For WSnO5 (Pm), the aim is a lattice parameter b of 3.7433 Å, within 0.0050 Å, by adjusting the pressure. Each run is calculated with PBE in GPAW 26.7.0. Calculations are available only at 0, 5, 10, 15 and 20 GPa.

The initial run at 0 GPa yields 3.7937 Å. The result is too high, and because pressure usually shortens the lattice parameters, the search moves to 5 GPa, where the value is 3.7535 Å. The last step went the right way but not far enough, so the next run is at 10 GPa. It gives 3.7269 Å. Neither 5 GPa nor 10 GPa, adjacent among the available settings, gives a result within the tolerance, although the target of 3.7433 Å lies between them. The better of the two is 5 GPa, with 3.7535 Å. A straight line through both results meets the target at roughly 6.9 GPa.